This search looks for a crystal among 10 crystals of three elements whose shear modulus comes to 35.23 GPa, to within 3.00 GPa. Each is calculated in turn with PET-MAD-S 1.6+D3(BJ) in UPET. For each candidate, mean nearest-neighbour distance is already known from earlier calculations:

| candidate | mean nearest-neighbour distance (Å) |
|---|---|
| In7Sb4P3 (R3m) | 2.6492 |
| Ca2AgSb (Heusler) | 3.2349 |
| Al5AsN4 (I-4) | 1.9529 |
| GaIn3Se4 (P3m1) | 2.6006 |
| IrPS (Pmn2_1) | 2.2508 |
| Al3As2P (Cm) | 2.3986 |
| Al4BSb5 (Imm2) | 2.5127 |
| Al4GaSb5 (R3m) | 2.6570 |
| Cd3Br5Cl (Cm) | 2.7242 |
| HfPtGe (half-Heusler) | 2.6396 |

Guide for the selection: in earlier results for crystals of three elements, mean nearest-neighbour distances and shear moduli mostly move in opposite directions.

Al4GaSb5 is run first and gives 26.68 GPa. This lies below the target. A crystal with a smaller mean nearest-neighbour distance is tried next: GaIn3Se4, at 2.6006 Å. The result is 16.21 GPa. Against expectation, GaIn3Se4 lands further from the target. So mean nearest-neighbour distance is not the only factor. Result too low. Next candidate Al3As2P, mean nearest-neighbour distance 2.3986 Å, smaller than before. Result 42.71 GPa. The last two points, joined by a straight line, reach the target at mean nearest-neighbour distance ≈ 2.4556 Å. Next Al4BSb5 (2.5127 Å): 34.87 GPa. This crystal is the one the search was looking for.